For CoTe (NiAs type), we want a distance to the site's neighbours of 2.6141 Å (within 0.0030 Å) and ask which share of Co replaced by Fe gives it. Calculations with PET-OMat-S in UPET were used to find out. The runs were limited to 0, 6.25, 12.5 and 25 %, so no other settings were available to us.

The first run, at 12.5 %, gives 2.6214 Å. The result is too high. With only one point the direction is unclear, so we checked 0 % as well: 2.6256 Å.

This moved away from the target, so the next run is on the other side, at 25 %: 2.6072 Å. We could not find a setting that hits 2.6141 Å within the tolerance. It sits between the results of the neighbouring settings 12.5 % and 25 %. Of these, 25 % comes closest with 2.6072 Å. Drawing a straight line between them suggests the target would be reached at about 18.9 %.